This section finds the pressure that gives SiSn (I-4m2) a lattice parameter c of 2.942 Å, within 0.004 Å. All runs used PBEsol as implemented in GPAW. Only 0, 1.5, 3 and 6 GPa are available as settings for the runs.

A first calculation at 0 GPa yields 2.990 Å.

It is known that pressure usually shortens the lattice parameters. The result so far was too high, so the next setting was 1.5 GPa. This gave 2.967 Å.

The linear estimate is 3.1 GPa. The nearest setting we can use is 3 GPa. It gives 2.945 Å.

The target was 2.942 Å, and this result is within the tolerance. The search ended after three runs.